A crystal with a transverse speed of sound of 3.3 km/s, within 0.1 km/s, was searched for among 14 crystals that contain magnesium. To this end, the transverse speed of sound was computed with MACE 0.3.16, using MACE-MPA-0, for one candidate at a time.

For each candidate, the volume per atom obtained in earlier calculations is summarized in the table below.

| candidate | structure | volume per atom (Å³) |
|---|---|---|
| Mg4HfGeO8 | P3m1 | 11.94 |
| Mg3SeO6 | R-3 | 10.63 |
| Mg3HgSe2S2 | P3m1 | 26.22 |
| MgHfZnSiO6 | R3 | 10.31 |
| CaMg5W2O12 | P-1 | 11.39 |
| Mg2Ge2Sb3P | C2 | 29.03 |
| MgSnTe2 | P4/mmm | 29.97 |
| MgZnAl4Te8 | F-43m | 28.75 |
| MgZn2HgS4 | P3m1 | 22.60 |
| MgZn4S5 | I-4 | 20.77 |
| CaMgMn3O8 | Cm | 11.37 |
| MgAl10In | C2/m | 17.63 |
| MgAs2O6 | Cmmm | 10.16 |
| Mg3BiAs2P | P-6m2 | 29.84 |

Earlier results for crystals that contain magnesium show that those with a larger volume per atom mostly have a lower transverse speed of sound. This trend was used to guide the choice of candidates.

The search was started with Mg3BiAs2P, giving 1.7 km/s.

The result lay below the target. Accordingly, a candidate with a smaller volume per atom was selected, namely Mg4HfGeO8 (11.94 Å³), which gave 2.7 km/s.

Since the value fell short of the target, MgHfZnSiO6, with a smaller volume per atom of 10.31 Å³, was calculated next, yielding 3.3 km/s.

This crystal matches the target of 3.3 km/s within the tolerance and was accordingly taken as the result of the search.